The task is to pick out, among 10 crystals that contain hafnium, one with a density of 7.3 g/cm³, within 0.3 g/cm³. Each candidate is calculated in turn with PBE in the unnamed code. For every candidate, the mean atomic mass is known in advance and given in the following table.

```
candidate	mean atomic mass (u)
Mg3Hf (Pmm2)	62.9
HfW (WC type)	181.2
Hf3TiN4 (P-6m2)	79.9
ZrHf2C3 (Immm)	80.7
HfSi (zinc blende)	103.3
HfAlB4 (P6/mmm)	41.5
Hf2H5 (P-3m1)	51.7
HfNiP2 (P6/mmm)	74.8
HfB4 (P6/mmm)	44.3
Hf3Rh (Cu3Au type)	159.6
```

Earlier results for crystals that contain hafnium offer a useful guide: among them, a higher mean atomic mass mostly goes with a higher density. That pattern shapes the choice of which candidate to try. The first candidate is HfB4, and its density comes out at 4.2 g/cm³. That is too low, so the next candidate should have a higher mean atomic mass: Hf3TiN4, with 79.9 u. It gives 11.8 g/cm³. On a linear estimate from the last two results, the target lies at a mean atomic mass near 58.8 u. Mg3Hf, with 62.9 u, is the closest of the remaining crystals and gives 4.8 g/cm³. Drawing a straight line through the two latest results suggests a mean atomic mass of roughly 69.0 u. The nearest remaining candidate is HfNiP2, at 74.8 u, which yields 7.1 g/cm³. This is within the tolerance of the target value, so this crystal is the answer.